This study searches for the pressure that brings the minimum direct gap of Li4MgGeO4 (C2/m) to 2.16 eV, to within 0.03 eV, using LAK calculations in VASP. The crystal structures used here had been relaxed beforehand with PBEsol. Only the settings 0, 2.5, 5 and 7.5 GPa were available for the runs.

We start at 0 GPa, where the calculation yields 1.76 eV. The opening run sat at one end of the available settings, and the value it produced was too low. The remaining candidates all lie on one side, so 5 GPa comes next. Its result is 2.15 eV. The result lies within the tolerance, and the search is complete after two runs.